For ZrS2 (P2_1/c), the in-plane stress depends on the biaxial strain in the (001) plane. This search finds the biaxial strain in the (001) plane that gives an in-plane stress of −3.1 GPa, within 0.3 GPa. The calculations are done with PBEsol in VASP 6.6.1. The available settings are limited to -2.4, -1.2, +1.2 and +2.4 %.

The first run is at +2.4 %. It gives 3.4 GPa. The value so far is too high. Since more stretching needs more tensile stress, the next setting is taken from the side this points to. That setting is −1.2 %. It gives −1.7 GPa.

The last two results define a straight line. This line meets the target at about −2.2 %. The next run uses the nearest setting, −2.4 %, and gives −3.3 GPa. The result is close enough to the target. The search finishes after three runs.